Finding a crystal with a chosen band gap among crystals that contain aluminium

The question is which of 10 crystals that contain aluminium has a band gap of 5.26 eV, within 0.20 eV. I calculate the band gap for one candidate at a time with MS2 in GPAW. The crystal structures were relaxed beforehand with PBEsol. The mean atomic mass is already known for each candidate:

| candidate | mean atomic mass (u) |
|---|---|
| AlGaIn3As2P3 (Pm) | 68 |
| AlCuAg (I4mm) | 66 |
| AlGa2P3 (Cc) | 43 |
| LaLuAl2O6 (R32) | 46 |
| AlCuS2 (P6_3/mmc) | 39 |
| Al5Ga3N8 (Cm) | 29 |
| Al3BAs4 (P3m1) | 49 |
| ScAlO3 (R3c) | 24 |
| Al2CdTe2Se2 (Ama2) | 83 |
| AlCo3SnS2 (R-3m) | 55 |

Earlier results for crystals that contain aluminium show that those with a higher mean atomic mass mostly have a smaller band gap. I use this to guide the choice of the next candidate.

The first candidate is AlCuAg, which gives 0.00 eV. With the result below the target, I go to a lower mean atomic mass and calculate ScAlO3 (24 u). It gives 5.28 eV. This crystal is the one I was looking for, so the search ends here.